Which of 10 crystals that contain zinc has an elastic constant C13 of 43.1 GPa, to within 2.0 GPa? Each candidate is calculated in turn with PBEsol in the unnamed plane-wave code.

Previously calculated values of the mean nearest-neighbour distance are as follows for each candidate.

```
candidate    structure  mean nearest-neighbour distance (Å)
MgZnHgO3          P3m1                                 2.00
ZrZn4Sb2As2     P4/mmm                                 2.65
ZnCdSe2          P-4m2                                 2.50
Zn3HgSe2S2        P3m1                                 2.38
ZnF2            rutile                                 2.03
NaZnGe          P4/nmm                                 2.73
Ca3ZnO4         P4/mmm                                 2.21
HfZn4SiO8          I-4                                 1.83
Y3Zn2Cu         P4/mmm                                 3.00
CaZn3Ga           I4mm                                 2.62
```

In earlier results for crystals that contain zinc, those with a larger mean nearest-neighbour distance have mostly had a lower elastic constant C13. This trend, which holds for crystals that contain zinc, is used to guide the choice.

Starting with NaZnGe, the result is 29.6 GPa. Since this lies below the target, the next candidate is ZnCdSe2, with a smaller mean nearest-neighbour distance of 2.50 Å. It gives 50.0 GPa. The last two results, joined by a straight line, reach the target at a mean nearest-neighbour distance of approximately 2.58 Å. The next candidate is therefore CaZn3Ga (2.62 Å), giving 55.1 GPa. Contrary to the rule of thumb, CaZn3Ga takes the value further from the target. Evidently the mean nearest-neighbour distance is not the only factor. As the result is too high, the search moves to a larger mean nearest-neighbour distance, choosing ZrZn4Sb2As2 (2.65 Å). This gives 43.4 GPa. The search is complete after four runs, as this is the crystal sought.